Which thickness of a film with (100) faces gives ZnGeN2 (Pna2_1) a mean nearest-neighbour distance of 1.8301 Å, within 0.0030 Å? Runs with PBE in GPAW are used to find it. Runs are available only at 5.5, 8.3, 11 and 13.8 Å.

The first run, at 11 Å, gives 1.8765 Å.

This is above the target. A second run at 5.5 Å is needed to see the trend. It gives 1.8284 Å. The value 1.8284 Å at 5.5 Å lies within the tolerance. The target of 1.8301 Å is reached.